Matching a band gap specification within crystals that contain nitrogen

Target: a band gap of 3.7 eV, within 0.1 eV, among 8 crystals that contain nitrogen. Each candidate is calculated in turn with HSE06@PBE in GPAW 26.7.0. Relaxation of the crystal structures had been carried out with PBE beforehand. Each candidate's mean atomic mass is available beforehand, as listed here.

```
candidate,structure,mean atomic mass (u)
ZrSi5N8,I-4,24.6
Si5GeN8,I-4,23.2
Al4GaInN6,R3,31.4
GaN,wurtzite,41.9
Y2Ga9InN12,P1,45.3
InBN2,Cm,38.4
HfSi4GeN8,I-4,34.0
Al2GaInN4,P-42m,36.8
```

Guided by earlier results for crystals that contain nitrogen, where a higher mean atomic mass mostly came with a smaller band gap, the search picks candidates accordingly.

1. A first calculation for Si5GeN8 returns 5.1 eV.
2. That is too high, so a crystal with a higher mean atomic mass is next: HfSi4GeN8, with a mean atomic mass of 34.0 u. It gives 3.7 eV.

This is the crystal the search was looking for, so it ends here.